Among 11 crystals that contain rhenium, we want one whose formation energy is -0.865 eV/atom, within 0.020 eV/atom. The formation energy is calculated for each candidate in turn, with PBE+D3(BJ) in GPAW 26.7.0. The mean atomic mass of each candidate is already known and is listed below.

| candidate | mean atomic mass (u) |
|---|---|
| ReMoSeS3 (P-6m2) | 76.2 |
| VReMo2S8 (P-6m2) | 57.1 |
| ReMoS4 (Cm) | 68.4 |
| Ta2ReWS8 (Pmm2) | 82.4 |
| Re2SeS3 (Cm) | 91.3 |
| ReSeS (P6_3mc) | 99.1 |
| ReMo2Se3S3 (Cm) | 79.0 |
| ReMoSeS3 (Pmm2) | 76.2 |
| ReMo3Se3S5 (P3m1) | 72.6 |
| ReMoSe3S (P3m1) | 91.9 |
| ReMoTeSeS2 (Pm) | 92.1 |

Earlier work on crystals that contain rhenium gives a useful rule of thumb: higher mean atomic mass, mostly higher formation energy. That is what steers the next pick.

1. Our first run is on ReMo2Se3S3, which gives -0.653 eV/atom.
2. Too high. Next is ReMoS4, whose mean atomic mass is lower at 68.4 u, and it gives -0.725 eV/atom.
3. That is too high, so we move to a crystal with a lower mean atomic mass: VReMo2S8, at 57.1 u. It gives -0.860 eV/atom.

So this is the one, and the search ends here.